Looking through films that contain magnesium for the right ionisation energy

This example shows how to search 13 films that contain magnesium for an ionisation energy of 6.19 eV, to within 0.07 eV, by calculating the ionisation energy of one candidate at a time with LDA in GPAW 26.7.0. These calculations start from crystal structures that had been relaxed with another method, namely PBE. Earlier calculations give the band gap for every candidate, as shown here.

| candidate | crystal structure | film | band gap (eV) |
|---|---|---|---|
| MgPbTeSe(11-20) | R3m | 8.5 Å | 1.5 |
| MgGeO3(0001) | R-3 | 13.9 Å | 3.5 |
| MgTe(10-10) | wurtzite | 12.0 Å | 2.2 |
| Na2MgZnSb2(100) | – | 9 Å, Mg at the surface | 0.3 |
| MgZnO2(10-10) | R-3m | 4.4 Å | 0.9 |
| Mg4Te3Se(11-20) | P3m1 | 11.3 Å | 2.3 |
| Mg3TeSeS(11-20) | P3m1 | 8.6 Å | 2.1 |
| Mg5CdO6(100) | C2/m | 13.9 Å | 1.0 |
| MgCdSeS(11-20) | P3m1 | 8.4 Å | 2.0 |
| MgTi2O5(001) | Cmcm | 5.1 Å | 2.6 |
| MgZnSe2(10-10) | P6_3mc | 3.6 Å | 2.4 |
| MgCdTe2(11-20) | R3m | 7.0 Å | 1.8 |
| MgCd2Te2Se(11-20) | P3m1 | 4.5 Å | 2.1 |

Among films that contain magnesium, a larger band gap has mostly gone with a higher ionisation energy in earlier results, and this helps us decide what to try next.

1. The search starts with Mg3TeSeS(11-20), for which we obtain 5.92 eV.
2. Too low. Following the rule of thumb, we move to a larger band gap and try MgZnSe2(10-10) (2.4 eV), which gives 6.26 eV.

This is close enough, so this crystal is our answer after two runs.